## Search over pressure for a target lattice parameter c of YScAl2O6 (P2_1/c)

At which pressure does the lattice parameter c of YScAl2O6 (P2_1/c) come to 9.5383 Å, within 0.0100 Å? Runs with PET-OMAD-S+D3(BJ) in UPET were made to find out. Runs were possible only at the following settings: 0, 2.5, 5 and 7.5 GPa.

At 5 GPa, the first run gave 9.4663 Å. So far the value had been too low. It is known that pressure usually shortens the lattice parameters. On that basis 2.5 GPa was chosen next, and it gave 9.5432 Å. This was close enough to 9.5383 Å, and the search was closed after two runs. By interpolation, 9.5383 Å itself corresponded to about 2.66 GPa.